**Finding a target density for Cs2YAgF6 (Fm-3m) by varying the biaxial strain in the (110) plane**

At which biaxial strain in the (110) plane does the density of Cs2YAgF6 (Fm-3m) reach 4.73 g/cm³, within 0.01 g/cm³? We answer this with calculations using PET-MAD-S 1.6 in UPET. Runs are available at 0, +1.5, +3 and +4.5 % and at no other settings.

The first run, at 0 %, gives 4.86 g/cm³.

The value so far is too high. We know that stretching a crystal usually lowers its density, so the next setting to try is +3 %. It gives 4.73 g/cm³.

This lies within the tolerance, so we are done.